Which crystal has an effective electron mass of 1.0 mₑ, within 0.1 mₑ? There are 11 crystals of space group Pmm2 to choose from. We calculate the effective electron mass for one at a time, with PBE in VASP.

Earlier calculations give the band gap of each candidate. They are listed below.

```
candidate    band gap (eV)
BaHf2SnO6              3.2
Mg3Zn2Cd3O8            0.8
MgHgTeSe               0.4
Zn3CdTe2SeS            0.7
AlIn3As2P2             0.4
BaTiH2S2               0.7
BaZr2GeO6              3.2
Pb2SeS                 0.5
ZrHf2SiO8              1.7
Ta3NbO10               1.8
GaAlN2                 2.4
```

What do earlier results tell us? For crystals of space group Pmm2, the effective electron mass is mostly larger when the band gap is larger. We pick candidates with this in mind.

The first candidate is BaTiH2S2. Its effective electron mass comes out as 0.5 mₑ. The value is below the target. The next candidate should have a larger band gap. We take Ta3NbO10, whose band gap is 1.8 eV. The result is 0.6 mₑ. This is too low. So we pick a crystal with a larger band gap: BaHf2SnO6, with 3.2 eV. It gives 1.0 mₑ. This matches the target of 1.0 mₑ, so this crystal is the answer.